**Finding the biaxial strain in the (10-10) plane at which ZnCdSn2O6 (R3) attains a chosen volume per atom**

This section concerns the biaxial strain in the (10-10) plane needed for the volume per atom of ZnCdSn2O6 (R3) to reach 11.82 Å³, within a tolerance of 0.02 Å³. I ran LDA calculations in VASP 6.6.1 at successive settings. Calculations can be carried out only at the following settings: -1.5, -0.75, 0, +0.75 and +1.5 %.

The first run, at +1.5 %, gave 12.03 Å³. It is known that stretching a crystal usually gives it more volume. As my value so far was too high, I moved to 0 %, where the calculation gave 11.83 Å³. With this value inside the tolerance, I stopped the search after two runs in total.